The task is to find which of 13 films that contain chlorine has a band gap of 4.7 eV, within 0.2 eV. The band gap is calculated with LDA in VASP, one candidate at a time.

For each candidate, the mean nearest-neighbour distance is already known from previous calculations, and the table below gathers them.

```
candidate        crystal structure                               film  mean nearest-neighbour distance (Å)
CaMoS2Cl(100)                I-4m2                              5.7 Å                                 2.40
Cs2ICl(11-20)                 R-3m                             10.0 Å                                 3.38
CsCl(110)                CsCl type                             16.8 Å                                 3.42
CsAg2Cl3(110)                    –             8 Å, Ag at the surface                                 2.97
Ca2CuCl2O2(100)             I4/mmm                              5.7 Å                                 2.26
CsRb2Cl3(110)                    –             8 Å, Rb at the surface                                 3.33
InAuCl2(001)                     –             9 Å, Au at the surface                                 2.42
LaCl3(0001)                 P6_3/m                             10.8 Å                                 2.79
Os2P2NCl(010)                   Pc                             16.8 Å                                 2.06
PrClO(100)                  P4/nmm                              3.9 Å                                 2.42
K2BrCl(11-20)                 R-3m                              6.6 Å                                 3.05
Si3Cl(0001)                      –  10 Å, H-capped, Cl at the surface                                 2.20
Li3ICl2(100)                I4/mmm                              7.8 Å                                 2.45
```

Among films that contain chlorine, a larger mean nearest-neighbour distance has mostly gone together with a larger band gap in earlier results, and the search makes use of this. First we calculate CsRb2Cl3(110), which gives 4.2 eV. To bring the value up, we move to a larger mean nearest-neighbour distance and take CsCl(110), at 3.42 Å. The calculation gives 4.6 eV. This crystal is therefore the one we were looking for.